Aim: find the pressure at which SrBi2O6 (P-31m) has a band gap of 1.348 eV, within 0.005 eV. Method: PBEsol, run in Quantum ESPRESSO. Runs are possible only at 0, 2.5, 5 and 7.5 GPa.

At 0 GPa, the first calculation gives 1.244 eV. The first run used the setting at one end of the range, and its value was too low. Only settings on one side remain, so 5 GPa is next. It gives 1.333 eV.

That moved towards the target without reaching it, so the next run goes further, to 7.5 GPa. It gives 1.357 eV. The search ends without a match. 5 GPa and 7.5 GPa are neighbours among the available settings, and their results bracket 1.348 eV, yet both fall outside the tolerance. The closer one is 7.5 GPa, with 1.357 eV. Linear interpolation puts the target at about 6.6 GPa.